# Matching a wanted band gap among crystals that contain cobalt

Which of 9 crystals that contain cobalt has a band gap of 3.99 eV, give or take 0.07 eV? To answer this, we calculate the band gap of one candidate after another, using HSE06 in VASP. All calculations start from structures that were relaxed with rev-vdW-DF2 in a previous step. Below you find the mean atomic mass of each candidate, taken as known before the search starts.

\begin{tabular}{lrr}
\hline
candidate & structure & mean atomic mass (u) \\
\hline
CoIrSb2O6 & P4mm & 59 \\
CoCl2 & CdI2 type & 43 \\
Co2Br5Cl & Amm2 & 69 \\
CoCl2 & C2/m & 43 \\
CoBr2 & CdI2 type & 73 \\
CoBr2Cl & Cmcm & 64 \\
LiCoPO4 & R-3 & 23 \\
CoCl2 & R-3m & 43 \\
Co2BrCl5 & Amm2 & 47 \\
\hline
\end{tabular}

We can guide the search with a trend seen in earlier results for crystals that contain cobalt: where the mean atomic mass is higher, the band gap is mostly smaller.

The first candidate is CoBr2, and the calculation gives 3.33 eV. Because the value is below the target, we look for a lower mean atomic mass and take CoBr2Cl (64 u). Its result is 2.20 eV. Contrary to the rule of thumb, CoBr2Cl takes us further from the target. Clearly the mean atomic mass does not decide everything, and the search goes on. Since we are below the target, the next candidate should have a lower mean atomic mass. We choose CoCl2 (CdI2 type), whose mean atomic mass is 43 u, and get 4.00 eV. That makes this crystal the one sought, and no further candidates need to be checked.